The goal is a volume per atom of 19.5 Å³, within 0.5 Å³, found among 11 crystals that contain germanium. The volume per atom of each candidate is calculated in turn with PBE+D3(BJ) in GPAW 26.7.0.

The candidates and their known mean atomic mass are as follows.

```
candidate,structure,mean atomic mass (u)
GeS2,P6_3/mmc,45.6
BaGeCO,P3m1,59.5
ZrGeTe4,Cmc2_1,112.4
SiGeSb2Cl2,Pmm2,69.2
ZrGe2SnSe8,Pmm2,82.2
SiGe2SnSe4S4,Pm,61.3
GeF2,Pnma,36.9
ZrGePb2O6,Pmm2,67.4
CdGeI6,P312,118.3
GeP,C2/m,51.8
GeSn3SeS7,P3m1,61.0
```

Among crystals that contain germanium, a higher mean atomic mass has mostly gone with a larger volume per atom in earlier results. That guides the choice here.

The first candidate is SiGeSb2Cl2. Its volume per atom comes out at 29.0 Å³.

The last result sits above the target. Next comes GeF2, with its lower mean atomic mass of 36.9 u, and it gives 16.4 Å³.

Drawing a straight line through the last two results, the target should lie near a mean atomic mass of 44.8 u. The closest remaining candidate is GeS2 (45.6 u), which gave 18.0 Å³.

By a linear estimate, the target needs a mean atomic mass of about 53.8 u. Among the remaining crystals, GeP is closest at 51.8 u. Its result is 19.7 Å³.

Found it after four runs. The search ends.